Candidates: 12 crystals of space group R3m. Wanted: a static permittivity of 23.7, tolerance 0.9. The static permittivity is computed candidate by candidate with PBE in Quantum ESPRESSO 7.5.

Earlier calculations give the minimum direct gap for every candidate. These values are listed here.

\begin{tabular}{lr}
\hline
candidate & minimum direct gap (eV) \\
\hline
RbClO3 & 5.277 \\
KNO3 & 3.003 \\
YAlN2 & 2.392 \\
RbBrO3 & 4.000 \\
LiNbO3 & 3.734 \\
KNbO3 & 3.356 \\
RbIO3 & 2.853 \\
KIO3 & 2.536 \\
PbTiO3 & 2.552 \\
AlInP2 & 1.425 \\
KBrO3 & 3.840 \\
KClO3 & 5.189 \\
\hline
\end{tabular}

Among crystals of space group R3m, a larger minimum direct gap mostly goes with a lower static permittivity. This is known from earlier results. The search uses it to pick candidates.

Starting candidate: KNbO3, with 28.4.

The result is above the target. KBrO3 has a larger minimum direct gap (3.840 eV) and is tried next. It gives 6.5.

The two latest results on a straight line point to a minimum direct gap near 3.460 eV. Of the remaining crystals, LiNbO3 is closest, with 3.734 eV. It gives 24.2.

This crystal fits. The search is complete after three runs.